Which of 8 films that contain gallium has a minimum direct gap of 1.0 eV, within 0.1 eV? Candidates are calculated one at a time with PBE in GPAW.

Previous calculations give these mean nearest-neighbour distances for the candidates.

| candidate | crystal structure | film | mean nearest-neighbour distance (Å) |
|---|---|---|---|
| GaCuAsCl(010) | Cc | 7.9 Å | 2.311 |
| Al3Ga2SbAs4(11-20) | R3m | 8.3 Å | 2.492 |
| GaAgSe2(110) | I-42d | 8.6 Å | 2.461 |
| GaInS3(010) | Cm | 5.8 Å | 2.295 |
| Ga2CS(11-20) | R3m | 3.5 Å | 2.037 |
| GaInAs2(100) | C2 | 21.1 Å | 2.537 |
| GaInBiAs(11-20) | R3m | 6.7 Å | 2.608 |
| AlGa3S6(010) | Cm | 3.7 Å | 2.255 |

Within films that contain gallium, earlier results mostly pair a larger mean nearest-neighbour distance with a smaller minimum direct gap. The selection follows this. Al3Ga2SbAs4(11-20) is calculated first and gives 1.3 eV. Too high. Next is GaInBiAs(11-20), which has a larger mean nearest-neighbour distance (2.608 Å), giving 0.3 eV. The linear estimate from the last two results is a mean nearest-neighbour distance of about 2.527 Å. Of the crystals left, GaInAs2(100), at 2.537 Å, is nearest, and it gives 0.4 eV. The search ends here with no match after three runs. Going by the results so far and the rule that guided the search, the wanted crystal should have a mean nearest-neighbour distance between 2.492 Å and 2.537 Å, but none of the untried candidates falls in that range. The closest result was for Al3Ga2SbAs4(11-20), at 1.3 eV.